Suppose we want a crystal with a band gap of 1.7 eV, give or take 0.1 eV, among 11 crystals of two elements. We calculate the band gap of the candidates one by one with LDA, using VASP. Keep in mind that a different method, r2SCAN+D3(BJ), was used to relax the crystal structures before these calculations were done.

Here are the candidates with their mean atomic mass, which is known in advance.

| candidate | mean atomic mass (u) |
|---|---|
| HfCl3 (P6_3/mcm) | 71 |
| Hf3Te2 (I4/mmm) | 158 |
| As2S3 (P2_1/c) | 49 |
| TeI (C2/m) | 127 |
| HgI2 (Cmc2_1) | 151 |
| H4C5 (P2_1/c) | 7 |
| TeBr (C2/m) | 104 |
| HC (Pbca) | 7 |
| TiSe2 (CdI2 type) | 69 |
| C5Cl4 (P2_1/c) | 22 |
| ZrSe2 (CdI2 type) | 83 |

To choose among the candidates, we relied on a trend seen in earlier results for crystals of two elements: a higher mean atomic mass mostly goes with a smaller band gap. We start with C5Cl4. Its band gap is 2.1 eV. We need to bring the value down, so the next crystal should have a higher mean atomic mass. We pick As2S3 (49 u) and get 1.7 eV. This crystal fulfils the target of 1.7 eV. It is the one we were looking for, found after two runs.